How I found the pressure for a chosen minimum direct gap in ZrO2 (fluorite)

I wanted to find the pressure at which ZrO2 (fluorite) has a minimum direct gap of 5.63 eV, give or take 0.01 eV, and used HSE06@PBE in GPAW to get there. For the structures I used PBE relaxations done in advance, with a different method from the one used here. The only settings I can do runs at are 0, 2, 4 and 6 GPa.

At 0 GPa the first calculation gives 5.60 eV. A run at one limit of the range gave a value that is too low. The search can only move inward from there. Next comes 2 GPa, with a result of 5.63 eV. This is close enough to 5.63 eV, so no further runs were needed.